### Matching a wanted maximum zone-centre phonon frequency without LO shift within crystals of four elements

This section looks for a maximum zone-centre phonon frequency without LO shift of 1474.1 cm⁻¹, within 50.0 cm⁻¹, among 13 crystals of four elements. We compute the maximum zone-centre phonon frequency without LO shift of each candidate separately, with PET-OMat-S in UPET.

Earlier calculations provide the volume per atom for each candidate, as listed in the table.

```
candidate,structure,volume per atom (Å³)
AlIn6Sb4P3,R3m,31.17
CuAu2Br2Cl,P3m1,21.74
CdCo6Cu2Si3,Cmmm,11.58
CsYBr2Cl2,R3m,35.24
Sn8Te4SeS3,R-3m,29.09
Li2MgZnH6,Fm-3m,9.93
V2SiSnH2,Pmm2,11.37
Cd7Te3Se3S,Cm,25.82
NaLaSbI,P4/mmm,35.21
ZrTaCN,P4/mmm,11.68
CoPt2RuSi4,Pm,14.05
Zr3Ru2WSi3,Amm2,16.30
ScVAlAs,Pm,16.96
```

Among crystals of four elements, earlier results link a larger volume per atom to a lower maximum zone-centre phonon frequency without LO shift in most cases. This guides the search.

Li2MgZnH6 is calculated first. It gives 1692.8 cm⁻¹. Too high. The next candidate should have a larger volume per atom. CoPt2RuSi4, at 14.05 Å³, gives 459.0 cm⁻¹. The last two results define a straight line. It meets the target at a volume per atom of about 10.66 Å³. V2SiSnH2, at 11.37 Å³, is nearest among those left. It yields 1497.5 cm⁻¹. This crystal meets the target of 1474.1 cm⁻¹. No more candidates need testing.